# Search among crystals of space group Cmm2 for a target volume per atom

The volume per atom of 15 crystals of space group Cmm2 is calculated one candidate at a time, with PBEsol in VASP, until one reaches 14.0 Å³ within 0.4 Å³. The following table gives the known mean atomic mass of each candidate.

| candidate | mean atomic mass (u) |
|---|---|
| Pd5Pt3 | 140 |
| Ta2MoO8 | 53 |
| ZrHf2SiO8 | 50 |
| ZrHfTi2O8 | 41 |
| HfSiSn2O8 | 48 |
| AlB3Sb2As2 | 57 |
| Si2GeSnO8 | 31 |
| VFe7B4 | 40 |
| ZrSiSn2O8 | 40 |
| WMoO6 | 47 |
| Zr2NbVO8 | 38 |
| AlGa3Sb2As2 | 79 |
| TiSiSn2O8 | 37 |
| Ti2Cr2CN3 | 32 |
| FeCu3Se2S2 | 59 |

For crystals of space group Cmm2, earlier results link a higher mean atomic mass to a larger volume per atom in most cases. The choice follows this rule.

Zr2NbVO8 is calculated first and gives 11.8 Å³.

The value falls short of the target, so the next candidate has a higher mean atomic mass. ZrHf2SiO8, at 50 u, gives 11.2 Å³.

Against the rule of thumb, ZrHf2SiO8 moved the result away from the target. The mean atomic mass does not decide alone. With the value too low, FeCu3Se2S2 comes next for its higher mean atomic mass of 59 u, and it gives 19.1 Å³.

Drawing a straight line through the two most recent results points to a mean atomic mass of roughly 53 u. Among the candidates left, Ta2MoO8 lies closest, at 53 u, and its calculation returned 13.8 Å³.

The result is within the tolerance. This crystal is the one sought, found after four runs.